We search 10 crystals of space group P6/mmm for an elastic constant C33 of 495.9 GPa, within 10.0 GPa, and calculate the elastic constant C33 for one candidate at a time with PBEsol in SIESTA 5.4.2. Earlier calculations supply the volume per atom for all candidates, and I list them here.

| candidate | volume per atom (Å³) |
|---|---|
| LuH2Cl | 14.83 |
| WSe3 | 32.42 |
| WB2 | 8.71 |
| MgB2 | 9.67 |
| LiZnC12 | 11.62 |
| TaB2 | 9.05 |
| ScH2Cl | 12.98 |
| YH2Cl | 16.20 |
| LaH2Cl | 20.25 |
| VB2 | 7.74 |

To choose the next candidate, I rely on earlier results for crystals of space group P6/mmm: those with a larger volume per atom mostly have a lower elastic constant C33.

For the first candidate, LaH2Cl, we obtain 204.2 GPa. Since the last value is too low, the next candidate is VB2, with a smaller volume per atom of 7.74 Å³. We obtain 497.1 GPa. This matches 495.9 GPa within the tolerance, so the search ends here after two runs.